Among 9 crystals of space group R3m that contain nitrogen, we look for one with a density of states near the Fermi level of 0.14 states/eV per atom within 0.01 states/eV per atom, calculating candidates one at a time with PBEsol in Quantum ESPRESSO. The volume per atom of each candidate, known from earlier calculations, is listed below.

| candidate | volume per atom (Å³) |
|---|---|
| TaWCN | 10.643 |
| Ti3VC2N2 | 9.326 |
| Zr3HfCN3 | 11.935 |
| Ti4NbC2N3 | 9.782 |
| CdGeN2 | 13.473 |
| TaNb3VN5 | 10.098 |
| Zr3VC2N2 | 11.337 |
| ZrMoCN | 11.035 |
| Hf3VC2N2 | 11.044 |

The choice uses the trend found earlier for crystals of space group R3m that contain nitrogen: a larger volume per atom mostly comes with a lower density of states near the Fermi level.

First, TaWCN is calculated, giving 0.32 states/eV per atom. The value exceeds the target, so CdGeN2, with a larger volume per atom of 13.473 Å³, comes next and gives 0.14 states/eV per atom. This crystal matches the target of 0.14 states/eV per atom within tolerance and is the one sought, found after two runs.